The question here concerns ScTlS2 (P6_3/mmc): what biaxial strain in the (10-10) plane brings its static permittivity to 36.73, give or take 0.60? Calculations with r2SCAN, carried out in the unnamed plane-wave code, provide the answer. A run is possible at each of -2, -1, 0, +1 and +2 %, and these are the only settings we can use.

Starting at 0 %, we obtain 27.89. So far the value is below the target. To learn which way to go, we make a second run at +1 %, and it returns 31.10. A straight line through the last two runs reaches the target at about +2.8 %. The nearest available setting is +2 %, and there the result is 36.44. This lies within the tolerance of the target, so the search ends here.

The runs described above are gathered in the table that follows, arranged in the order in which they were performed.

```
strain (%),static relative permittivity
0,27.89
1,31.10
2,36.44
```